Calculations with PBE in VASP are run on one candidate at a time to find which of 10 aluminium interstitials in crystals that contain phosphorus has a defect formation energy of 3.421 eV, within 0.030 eV.

Values of the maximum shift of a host atom for all candidates, taken from earlier calculations, appear in the following table.

```
candidate   crystal structure                             defect  max. shift of a host atom (Å)
Al4SbAsP2                  Cm  Al interstitial, cell of 33 atoms                          0.197
Al2GaP3                  P3m1  Al interstitial, cell of 25 atoms                          0.182
Al4InAs2P3                R3m  Al interstitial, cell of 31 atoms                          0.579
AlGa2P3                  C2/m  Al interstitial, cell of 25 atoms                          2.572
Al3AsP2                    Cm  Al interstitial, cell of 25 atoms                          0.174
Al7GaP2N6                  Cm  Al interstitial, cell of 33 atoms                          0.816
Al3As2P                 I-4m2  Al interstitial, cell of 31 atoms                          0.167
AlInAsP                   R3m  Al interstitial, cell of 29 atoms                          0.519
AlGaInP3                 Imm2  Al interstitial, cell of 31 atoms                          0.164
Al2AsP                    R3m  Al interstitial, cell of 29 atoms                          0.212
```

The choice of candidates followed a trend seen in earlier results for aluminium interstitials in crystals that contain phosphorus, where a larger maximum shift of a host atom mostly comes with a lower defect formation energy.

The search begins with the Al interstitial in Al3As2P, and the calculation gives 3.563 eV.

Since the value lies above the target, the search moves to a larger maximum shift of a host atom and takes the Al interstitial in Al2AsP (0.212 Å), which yields 3.440 eV.

With this the search ended, since this crystal meets the target of 3.421 eV, after two runs in total.